The task is to determine the strain along [0001] under uniaxial stress that brings the mean nearest-neighbour distance of AlB2AsP2 (P3m1) to 2.0574 Å, allowing a deviation of 0.0020 Å. Each run is a PET-MAD-S 1.6 calculation in UPET. Consider only -1.2, 0, +1.2 and +2.4 %, since runs at any other setting are not possible here.

At 0 %, the calculation yields 2.0362 Å. The value so far is too low. Since stretching a crystal usually moves its atoms apart, the next setting is +1.2 %. It gives 2.0473 Å.

Drawing a straight line through the last two results puts the target near +2.3 %. The closest setting available is +2.4 %. It gives 2.0587 Å. The result is within the tolerance of the target value, so no further run is needed. The search took three runs.